This search covers 8 crystals that contain silicon. It looks for a band gap of 2.906 eV, within 0.090 eV. Each run is a G0W0@PBE calculation in VASP for a single candidate. Each crystal structure was first relaxed with rev-vdW-DF2. The present values were calculated afterwards. Known mean atomic masses of the candidates:

| candidate | structure | mean atomic mass (u) |
|---|---|---|
| SiC | wurtzite | 20 |
| SiSe2 | Ibam | 62 |
| GeSiC2 | P-6m2 | 31 |
| SiAs2TeO8 | Pm | 36 |
| SiC | zinc blende | 20 |
| SiSe2 | CdI2 type | 62 |
| GeSiO3 | R-3 | 30 |
| SiSnC2 | P-6m2 | 43 |

For crystals that contain silicon, earlier results link the mean atomic mass to the band gap. A higher mean atomic mass mostly means a smaller band gap. Candidates are chosen accordingly. GeSiO3 is calculated first. It gives 4.327 eV. The value lies above the target. So the next candidate should have a higher mean atomic mass. SiSnC2 is chosen, at 43 u. Its result is 0.828 eV. A linear estimate from the last two results gives a mean atomic mass of about 35 u. The closest remaining candidate is SiAs2TeO8, with 36 u. Its result is 2.902 eV. Its value meets the target of 2.906 eV within the tolerance. The search stops with this crystal.